**Which of the crystals that contain silicon meets a band gap target**

Question: which of 10 crystals that contain silicon has a band gap of 4.5 eV, within 0.1 eV? The band gap is calculated for one candidate at a time with B3PW91 in VASP 6.6.1. Geometries come from an earlier relaxation with HSE06.

Candidates with their known mean atomic mass:

| candidate | structure | mean atomic mass (u) |
|---|---|---|
| Y3Si5N9O | Pbcm | 30.51 |
| CdCu2SiTe4 | Aem2 | 97.25 |
| HfSi5N8 | I-4 | 30.78 |
| CdCu2SiTe4 | I-42m | 97.25 |
| Lu3Si5N9O | Pbcm | 44.86 |
| Al3Si5N9O | Pbcm | 20.19 |
| Ca2SiO4 | I4/mmm | 24.61 |
| CdCu2SiTe4 | I-4 | 97.25 |
| Zr2TiSiO8 | Cmm2 | 32.20 |
| CdCu2SiTe4 | Ama2 | 97.25 |

Guide for the search: in crystals that contain silicon, earlier results pair a higher mean atomic mass mostly with a smaller band gap.

Starting with HfSi5N8, the band gap comes out as 5.1 eV. Since the value is above the target, Lu3Si5N9O follows, with its higher mean atomic mass of 44.86 u. It gives 4.4 eV. That matches the target within tolerance. The search ends with this crystal.